The task: find, among 10 films with (100) faces that contain nitrogen, a crystal whose minimum direct gap comes within 0.050 eV of 0.785 eV. VASP 6.6.1 computes one candidate after the other with PBEsol. Earlier work has calculated the mean nearest-neighbour distance for all candidates. The table lists them.

| candidate | crystal structure | film | mean nearest-neighbour distance (Å) |
|---|---|---|---|
| P3N5(100) | Imm2 | 5.2 Å | 1.57 |
| In3As2N(100) | Imm2 | 6.0 Å | 2.30 |
| Ga2AsN(100) | Pmn2_1 | 3.6 Å | 1.99 |
| GaB2N3(100) | Imm2 | 4.1 Å | 1.55 |
| Ca2ZnN2(100) | I4/mmm | 3.6 Å | 1.97 |
| NaLiAsPN4(100) | I-4 | 12.4 Å | 1.79 |
| In2PN(100) | Pmn2_1 | 5.7 Å | 2.22 |
| Sr4MgZnN4(100) | Cmmm | 5.4 Å | 2.15 |
| In5AsP2N2(100) | I-4m2 | 3.9 Å | 2.25 |
| Y2Si3N4O3(100) | P-42_1m | 11.4 Å | 1.75 |

Among films with (100) faces that contain nitrogen, a larger mean nearest-neighbour distance mostly goes with a smaller minimum direct gap, according to earlier results. The search uses this to pick its next candidate.

In2PN(100) goes first, with a minimum direct gap of 0.929 eV. That is too high, so we pick a crystal with a larger mean nearest-neighbour distance: In3As2N(100), with 2.30 Å. It gives 0.791 eV. That matches the target of 0.785 eV, and the search ends after two runs.